# Which of the crystals of space group F-43m that contain niobium has the wanted shear modulus

Which of the 9 crystals of space group F-43m that contain niobium has a shear modulus of 42 GPa, within 2 GPa? We calculate the shear modulus of one candidate after another with MACE-MPA-0 in MACE.

Each candidate has already had its formation energy calculated, and these earlier results are summarised below.

| candidate | formation energy (eV/atom) |
|---|---|
| TaNb5 | 0.197 |
| NbCo4W | −0.063 |
| KBaNbPbO6 | −2.226 |
| KSrNbPO6 | −2.345 |
| BaNaNbSnO6 | −2.446 |
| KSrTaNbO6 | −2.875 |
| KBaZrNbO6 | −3.001 |
| KBaNbSnO6 | −2.469 |
| NbNiWMo | 0.088 |

Within crystals of space group F-43m that contain niobium, those with a higher formation energy have in earlier results mostly shown a lower shear modulus, so the formation energy serves as a guide when choosing among the candidates.

For the first candidate, KBaNbPbO6, the calculation gives 73 GPa. The value is too high. A higher formation energy should help, so we take NbCo4W, whose formation energy is −0.063 eV/atom, and obtain 86 GPa. With NbCo4W, the value moved away from the target instead of towards it, which shows that the formation energy is not the only factor. We continue the search. Since the result is above the target, we turn to a crystal with a higher formation energy, namely TaNb5 (0.197 eV/atom). It gives 41 GPa. This crystal satisfies the target of 42 GPa, which ends the search.